Using VASP 6.6.1 with r2SCAN, we determine the biaxial strain in its plane at which the maximum zone-centre phonon frequency without LO shift of MgSnSeS (single layer) comes to 417.9 cm⁻¹, allowing a tolerance of 2.0 cm⁻¹. Runs are limited to 0, +0.75, +1.5 and +2.25 %, and no intermediate settings are available.

A first calculation is made at 0 % and gives 448.1 cm⁻¹. At the extreme setting used first, the value was too high. Settings on one side are therefore the only ones left, and +0.75 % was tried next. It gave 433.0 cm⁻¹. The last two results define a straight line that meets the target at about +1.50 %. At +1.5 %, the nearest setting available, the value is 418.0 cm⁻¹. This lies within the tolerance, and the search is complete after three runs in total.